### Ni3Cu3Sn2 (R3m): adjusting the pressure to match a given mean nearest-neighbour distance

We want the pressure that brings the mean nearest-neighbour distance of Ni3Cu3Sn2 (R3m) to 2.548 Å, with a tolerance of 0.002 Å. To find it, we run calculations with MACE-MPA-0 in MACE at several settings. Keep in mind that results can be obtained for 0, 1.5, 3, 4.5 and 6 GPa only, so those are the settings we can check.

At 1.5 GPa, the first calculation gives 2.565 Å. The current value is too high, and pressure usually brings the atoms closer together. Both together point to 4.5 GPa as the next setting. Running it gives 2.549 Å. The result falls within the tolerance, so the search is finished after two runs.